I looked for a crystal among 10 crystals that contain sodium with a maximum zone-centre phonon frequency without LO shift of 222.37 cm⁻¹, give or take 30.00 cm⁻¹. Each candidate was calculated in turn with PBEsol+D3 in SIESTA. From earlier calculations I have the volume per atom for every candidate:

```
candidate	volume per atom (Å³)
NaIO4 (I4_1/a)	13.639
NaAgBr2 (R-3m)	23.779
NaAgF2 (R-3m)	13.253
CsNa2As (Heusler)	27.887
CsNa2Bi (Heusler)	32.859
Na3LuCdSe4 (P-43m)	27.262
Na3CaLuSe4 (P-43m)	28.625
CsNa2P (Heusler)	26.268
NaClO3 (P2_1/m)	13.148
NaNO2 (Imm2)	12.877
```

In earlier results for crystals that contain sodium, the maximum zone-centre phonon frequency without LO shift is mostly lower when the volume per atom is larger. This trend guides the choice.

1. I started with CsNa2P, which gives 162.43 cm⁻¹.
2. Since the result is below the target, I picked NaIO4, with a smaller volume per atom of 13.639 Å³. Its result is 745.86 cm⁻¹.
3. The linear estimate from the last two points gives a volume per atom of about 24.971 Å³. Of the remaining crystals, NaAgBr2 comes closest at 23.779 Å³, with 181.48 cm⁻¹.

After three runs, the search ends without a match. Going by the results so far and the rule I used to pick candidates, the crystal I am after should have a volume per atom between 13.639 Å³ and 23.779 Å³, but none of the untried candidates falls in that range. The closest I got was NaAgBr2, at 181.48 cm⁻¹.